Among 13 crystals that contain ruthenium, we seek one with a density of states near the Fermi level of 0.25 states/eV per atom ± 0.03 states/eV per atom, computing candidates in turn with r2SCAN+rVV10 using VASP. The calculations use structures previously relaxed with PBE. Known values of mean atomic mass for all candidates are given below.

```
candidate         structure  mean atomic mass (u)
SrRuO3     cubic perovskite                 47.34
HfRuPb2O6              C2/m                 79.00
RuBiO3                  R3m                 71.61
HfRuC                 P-62m                 97.19
PtRu4                I4/mmm                119.87
Sr2RuSnO6              C2/m                 49.10
ScHfRu2              P4/mmm                106.40
TaAlAgRu              F-43m                104.22
MgRuO3                  R-3                 34.67
NbAlAgRu              F-43m                 82.21
TiTa3Ru4               Cmmm                124.37
LaRu3Sn2             P6/mmm                113.26
Sr2TiRuO6            P4/mmm                 42.02
```

Earlier results show that crystals that contain ruthenium with a higher mean atomic mass mostly have a higher density of states near the Fermi level. The selection follows this trend.

First, PtRu4 is calculated: 0.93 states/eV per atom.

Since the value lies above the target, we turn to Sr2RuSnO6, whose mean atomic mass is lower at 49.10 u. It gives 0.43 states/eV per atom.

The result exceeds the target. Next is MgRuO3, with a lower mean atomic mass of 34.67 u, which yields 0.27 states/eV per atom.

This crystal meets the target of 0.25 states/eV per atom, ending the search after three runs.